Volume per atom of MnCdS2 (Cm) as a function of strain along [100] under uniaxial stress

To locate the strain along [100] under uniaxial stress that brings the volume per atom of MnCdS2 (Cm) to 22.971 Å³ (tolerance 0.006 Å³), we carried out a series of PBEsol calculations with VASP. Calculations are available only at the following settings: 0, +0.8, +1.6 and +2.4 %.

At 0 %, the calculation gives 22.846 Å³.

It is known that stretching a crystal usually gives it more volume. As the value so far was too low, the search moved to +0.8 %, where the result was 22.891 Å³.

A linear estimate from the last two results places the target near +2.22 %. At the closest available setting, +2.4 %, we obtain 22.973 Å³.

The result is within the tolerance, so no further runs were required.